Finding the biaxial strain in the (100) plane at which Ga5In2As7 (Cm) reaches a given band gap

At which biaxial strain in the (100) plane does the band gap of Ga5In2As7 (Cm) reach 0.364 eV, within 0.040 eV? Calculations with r2SCAN in GPAW answer this. No setting other than -2.4, -1.2, 0, +1.2 and +2.4 % can be run.

The first run, at 0 %, gives 0.551 eV. The value is too high. With only one point, the direction is unclear, so we try -2.4 %, which gives 0.657 eV. That moved away from the target. Going the other way, to +1.2 %, gives 0.452 eV. A linear estimate from the last two runs puts the target at about +2.7 %, so we run the closest setting, +2.4 %, and get 0.271 eV. The search ends without a match. The target, 0.364 eV, lies between the results for the neighbouring settings +1.2 % and +2.4 %, yet both miss it by more than the tolerance. +1.2 % comes closest, at 0.452 eV. Linear interpolation puts the target near +1.8 %.